The aim of this search is the pressure that brings the density of AlRu (CsCl type) to 8.12 g/cm³ within 0.02 g/cm³. All runs use PBE in the unnamed code. I can only run calculations at the following settings: -1, 0, 0.3, 0.7, 3, 7.5 and 10 GPa.

My first calculation was at 0 GPa. The result is 7.85 g/cm³. The value so far was too low. Since pressure raises the density, I moved to 0.3 GPa, on the side this points to, and obtained 7.86 g/cm³. The linear estimate from the last two runs is about 8.10 GPa. At 7.5 GPa, the nearest setting I can use, the result is 8.12 g/cm³. This is within the tolerance, so I stopped the search after three runs.